Selecting crystals of space group I4mm by their electronic permittivity: a worked example

Among 11 crystals of space group I4mm, we look for an electronic permittivity of 2.996 with a tolerance of 0.200. The electronic permittivity of each candidate is calculated with PBEsol in VASP, one at a time.

The table below lists the band gap for each candidate. These values come from earlier calculations.

```json
[
  {"candidate": "K4Mg4SbP3", "band gap (eV)": 1.50},
  {"candidate": "LuYMgO4", "band gap (eV)": 3.20},
  {"candidate": "ZrTiSn2O6", "band gap (eV)": 1.42},
  {"candidate": "Cs2NaLaBr5Cl", "band gap (eV)": 4.26},
  {"candidate": "LuMgAlO4", "band gap (eV)": 1.55},
  {"candidate": "BaSrTiO4", "band gap (eV)": 1.89},
  {"candidate": "BaCaTiO4", "band gap (eV)": 1.77},
  {"candidate": "Rb2SnBrCl5", "band gap (eV)": 2.06},
  {"candidate": "KNa2AuO2", "band gap (eV)": 2.01},
  {"candidate": "Ti2SnPbO6", "band gap (eV)": 1.06},
  {"candidate": "HfTiPb2O6", "band gap (eV)": 2.19}
]
```

To decide which candidate to try, we use what is known about crystals of space group I4mm. Earlier results show that those with a larger band gap mostly have a lower electronic permittivity.

We start with K4Mg4SbP3, which gives 6.536. Too high. Following the rule of thumb, we pick LuYMgO4, with a larger band gap of 3.20 eV. The result is 4.547. To lower the result, we choose a larger band gap. The candidate Cs2NaLaBr5Cl (4.26 eV) gives 3.054. This result is within the tolerance, so this is the crystal being sought.